**Search over biaxial strain in the (100) plane for a specified net spin moment per atom of Cr2AlAs (P2_1)**

For Cr2AlAs (P2_1), the biaxial strain in the (100) plane is sought at which the net spin moment per atom equals 0.245 μB to within 0.006 μB. The net spin moment per atom is calculated with PBEsol using GPAW 26.7.0. Calculations could be carried out only at the following settings: -3, -1.5, 0, +1.5 and +3 %.

The series began at 0 %, with a result of 0.231 μB.

The value falls short of the target, and one run alone does not indicate the direction. A second run at +3 % gave 0.288 μB.

Since the results at 0 % and +3 % bracket the target, +1.5 % was chosen next. The result was 0.262 μB.

The target of 0.245 μB is bracketed by the results for 0 % and +1.5 %, which are neighbours among the available settings. Both miss the tolerance, so no setting is accepted. The result for 0 % is the closest, at 0.231 μB. By linear interpolation the target would be reached at about +0.7 %.